Which pressure brings the lattice parameter b of MnFe2Co4Ni5 (Pmmm) to a set value

The task is to find the pressure at which the lattice parameter b of MnFe2Co4Ni5 (Pmmm) reaches 3.48 Å, within 0.01 Å. We answer it with PBEsol calculations in the unnamed code. Calculations are available only at 0, 4, 8 and 12 GPa, so the answer has to be chosen from among these settings.

Starting at 0 GPa, the result is 3.50 Å. As the value we have is too high, we use the fact that pressure usually shortens the lattice parameters to decide where to go next. This points to 4 GPa, for which the calculation gives 3.48 Å. That is close enough to the target, and the search is complete after two runs.